Which of 8 crystals that contain tin has a density of states near the Fermi level of 0.38 states/eV per atom, within 0.01 states/eV per atom? We calculate the density of states near the Fermi level one candidate at a time with revPBE in GPAW. Before these calculations, the structures were relaxed with r2SCAN.

The table below gives the known mean atomic mass of every candidate.

```json
[
  {"candidate": "CdSnO2", "structure": "P4/nmm", "mean atomic mass (u)": 65.78},
  {"candidate": "GeSn", "structure": "zinc blende", "mean atomic mass (u)": 95.67},
  {"candidate": "InAuSn3", "structure": "Cc", "mean atomic mass (u)": 133.58},
  {"candidate": "Cd3SnTe4", "structure": "P4/mmm", "mean atomic mass (u)": 120.79},
  {"candidate": "Si3Sn6C", "structure": "Cm", "mean atomic mass (u)": 80.85},
  {"candidate": "Zn3SnTe4", "structure": "P4/mmm", "mean atomic mass (u)": 103.16},
  {"candidate": "In3Ag3SnSb", "structure": "Pm", "mean atomic mass (u)": 113.57},
  {"candidate": "IrSn4", "structure": "Ccce", "mean atomic mass (u)": 133.41}
]
```

Earlier results for crystals that contain tin point to a trend. A higher mean atomic mass mostly comes with a higher density of states near the Fermi level, so we pick candidates accordingly.

For Cd3SnTe4, the first crystal calculated, the density of states near the Fermi level is 0.26 states/eV per atom.

The result is below the target, which points to a crystal with a higher mean atomic mass. For InAuSn3, with a mean atomic mass of 133.58 u, the value obtained is 0.38 states/eV per atom.

This is the crystal we were looking for, so the search ends here.